Locating the shear strain between [001] and [100] that gives Nb4CN3 (Cmmm) a chosen mean nearest-neighbour distance

This brief seeks the shear strain between [001] and [100] that brings the mean nearest-neighbour distance of Nb4CN3 (Cmmm) to 2.2042 Å within 0.0010 Å, using vdW-DF in SIESTA. No settings other than 0, +1.5, +3 and +4.5 % are available for calculation.

A first run at 0 % yields 2.2111 Å. Too high at the first, end-of-range setting. That leaves settings on one side only. The next, +1.5 %, gives 2.2036 Å. That is close enough to 2.2042 Å, and the search finishes here. An exact value of 2.2042 Å would lie at roughly +1.38 %, interpolated between runs.